Here the target is a distance to the site's neighbours of 1.781 Å for Si2GeN4 (Pm), within 0.003 Å, and the quantity we vary is the share of N replaced by C. Calculations are done with PET-OMat-S+D3(BJ) in UPET. Keep in mind that calculations are available only at 0, 4.17, 6.25 and 12.5 %, so the answer has to be one of these settings.

Starting at 4.17 %, we find 1.799 Å. The value is above the target. With only one point we cannot yet tell the direction, so we try 12.5 %, which gives 1.831 Å. Moving away from the target tells us to reverse. A run at 0 % yields 1.780 Å. The target is met within the tolerance, and the search is complete. Interpolated between the runs we made, the setting for exactly 1.781 Å is about 0.22 %.